For Co2Ni2Si3Ge (Pm), which biaxial strain in the (001) plane brings the volume per atom to 12.59 Å³? We accept a result within 0.01 Å³. Calculations are done with PET-OMat-S, using UPET 0.3.1. Only 0, +0.8, +1.6 and +2.4 % can be used as settings.

At 0 %, the first run gives 12.31 Å³. The current result is too low. We know that stretching a crystal usually gives it more volume. So we move to +0.8 %. The result there is 12.40 Å³.

A straight line through the last two runs reaches the target at about +2.49 %. The nearest available setting is +2.4 %. It gives 12.59 Å³. The tolerance is met, and no further run is needed.